We run GPAW 26.7.0 with PBE+D3(BJ) at several values of the strain along [1-100] under uniaxial stress until the volume per atom of Ga2In2Se3S (P3m1) lies within 0.01 Å³ of 25.90 Å³. Runs are possible only at 0, +0.5, +1 and +1.5 %, and the search therefore stays within this set.

We begin with a run at +1 %. It gives 26.02 Å³. The current value is too high. Since stretching a crystal usually gives it more volume, the search moves to 0 %, which gives 25.90 Å³. This lies within the tolerance, and the search ends after two runs.